## A crystal with a given mean nearest-neighbour distance among crystals that contain antimony

The task is to find, among 10 crystals that contain antimony, a crystal whose mean nearest-neighbour distance is 2.73 Å within 0.04 Å. Each candidate is calculated in turn with r2SCAN, using VASP.

Each candidate comes with its mean atomic mass, which is already known:

| candidate | structure | mean atomic mass (u) |
|---|---|---|
| InAlSb2 | P-4m2 | 96 |
| PbSb2O6 | R-3m | 61 |
| Ga4In2Sb3N3 | Cm | 76 |
| AlIn4Sb5 | I-4m2 | 110 |
| Ga2In2SbAsP2 | Pm | 78 |
| LaLuBiSb | R3m | 161 |
| In2Au2SnSb | R3m | 144 |
| AlGaSbN | P3m1 | 58 |
| K2CuSb | Cmcm | 66 |
| Au12Sn3Sb | Fmm2 | 178 |

Earlier results for crystals that contain antimony show that those with a higher mean atomic mass mostly have a larger mean nearest-neighbour distance. This guides the choice of the next candidate.

We start with LaLuBiSb and obtain 3.14 Å. This is too high, so the next candidate has a lower mean atomic mass: AlIn4Sb5, at 110 u. It gives 2.79 Å. Joining the last two results by a straight line gives a mean atomic mass of about 101 u. Among those left, InAlSb2, at 96 u, is nearest. Its result is 2.73 Å. This is the crystal sought. It was found after three runs.